Finding the pressure at which Na4IrRuO6 (C2) reached the density we wanted

What we set out to find was the pressure that brought the density of Na4IrRuO6 (C2) to 5.974 g/cm³ within 0.020 g/cm³, using vdW-DF-cx calculations in SIESTA 5.4.2. Only the settings 0, 2, 4 and 6 GPa are admissible for the calculations.

We started at 4 GPa and got 6.090 g/cm³. Since pressure raises the density, and our value was too high, we went to 0 GPa next. It came out at 5.867 g/cm³. From the last two runs, a linear estimate gave about 1.9 GPa. We could not run exactly there, so we took 2 GPa and got 5.984 g/cm³. This was close enough to 5.974 g/cm³, so no further runs were needed.